## Finding the right pressure for the density of GaHgSe2 (I4/mcm)

In this part we want to find the pressure at which the density of GaHgSe2 (I4/mcm) reaches 8.11 g/cm³, within 0.07 g/cm³. To answer this we ran calculations with PET-MAD-S 1.6 in UPET. Only the settings 0, 2, 4, 6 and 8 GPa were possible for the runs.

The run at 2 GPa comes out at 7.69 g/cm³. So far the value is too low. We know that pressure raises the density, so the next step was 4 GPa, which gave 8.06 g/cm³. This meets the target of 8.11 g/cm³ within the tolerance, which ends the search.